### Pressure needed for a chosen lattice parameter a in K3AuO (Pm-3m)

Question: at which pressure does the lattice parameter a of K3AuO (Pm-3m) reach 5.0483 Å, within 0.0100 Å? We answer this with r2SCAN calculations in VASP. Only the settings 0, 1.5, 3 and 4.5 GPa are available for runs.

At 0 GPa, the first calculation gives 5.2286 Å.

The last result is too high. The relevant physics is that pressure usually shortens the lattice parameters. 3 GPa lies on the side this suggests. Its result is 5.0457 Å. That is within the tolerance of the target. The search ends here.